**Matching a wanted work function among films with (100) faces that contain silicon**

This search runs through 13 films with (100) faces that contain silicon, one PBEsol calculation in VASP 6.6.1 at a time, until a work function of 4.2 eV, within 0.1 eV, turns up.

From earlier calculations, the mean nearest-neighbour distance of each candidate is known. The values are as follows.

| candidate | crystal structure | film | mean nearest-neighbour distance (Å) |
|---|---|---|---|
| Ni4SiGe(100) | Pmn2_1 | 7.5 Å | 2.3378 |
| NdAu2Si2(100) | I4/mmm | 4.3 Å | 2.6077 |
| Ti4CuSi3(100) | – | 13 Å, Cu at the surface | 2.4324 |
| CoPdSi2(100) | P2_1 | 9.2 Å | 2.3536 |
| CoNiSi4(100) | P4/nmm | 3.8 Å | 2.2778 |
| BaSi(100) | Cmcm | 7.4 Å | 2.8725 |
| Pt2Si(100) | I4/mmm | 3.9 Å | 2.4096 |
| Ni6SiSe2(100) | I4mm | 3.5 Å | 2.2720 |
| NbWMoSi6(100) | Fmm2 | 9.1 Å | 2.5581 |
| ZrTiSi2(100) | Pmn2_1 | 5.6 Å | 2.4853 |
| HfSi(100) | Pnma | 6.8 Å | 2.5203 |
| W2MoSi6(100) | C2/m | 11.7 Å | 2.5510 |
| TiCoSi(100) | Pnma | 6.1 Å | 2.2837 |

The search draws on a trend in earlier results for films with (100) faces that contain silicon. Those with a larger mean nearest-neighbour distance mostly show a smaller work function.

The first candidate is Pt2Si(100), and its work function comes out at 5.5 eV.

To bring the value down, we try NdAu2Si2(100), with a mean nearest-neighbour distance of 2.6077 Å, which is larger. It returns 4.2 eV.

With that, the search finds its crystal and ends.